Here we search 10 lithium-doped crystals that contain sulfur for a change in volume per atom of −1.84 %, allowing 0.10 %. The calculations use PBEsol in the unnamed code and treat one candidate at a time.

Before starting, it helps to recall the distance to the site's neighbours of the candidates, known from earlier calculations:

```
candidate,crystal structure,defect,mean distance to neighbours (Å)
PtS,P4_2/mmc,"Li-doped, cell of 32 atoms",2.359
Zn2SeS,P3m1,"Li-doped, cell of 36 atoms",2.410
MgZn4Se4S,R3m,"Li-doped, cell of 30 atoms",2.480
Pb3Se2S,Immm,"Li-doped, cell of 30 atoms",2.943
Mg3Zn3SeS5,P3m1,"Li-doped, cell of 36 atoms",2.450
Mg2Zn3S5,R3m,"Li-doped, cell of 40 atoms",2.354
CuInS2,I-42d,"Li-doped, cell of 32 atoms",2.377
Zn6Te3SeS2,P31m,"Li-doped, cell of 36 atoms",2.555
Pb7Te2S5,C2/m,"Li-doped, cell of 28 atoms",2.933
SnS2,Fd-3m,"Li-doped, cell of 24 atoms",2.620
```

Earlier results for lithium-doped crystals that contain sulfur show that those with a larger distance to the site's neighbours mostly have a smaller change in volume per atom. We use this to guide the choice of candidates.

We start the search with Li-doped Zn6Te3SeS2 and obtain −0.35 %. That lies above the target, so we look for a larger distance to the site's neighbours. The choice is Li-doped Pb7Te2S5, whose distance to the site's neighbours is 2.933 Å, and the result is −2.20 %. The result is below the target. We therefore choose a candidate with a smaller distance to the site's neighbours, namely Li-doped SnS2 at 2.620 Å, and obtain −1.72 %. At this point the search has found no crystal that fits. The wanted distance to the site's neighbours should lie between 2.620 Å and 2.933 Å, as the results and the guiding rule indicate, and no candidate left to try lies in that range. Across three runs, the closest value was −1.72 %, for Li-doped SnS2.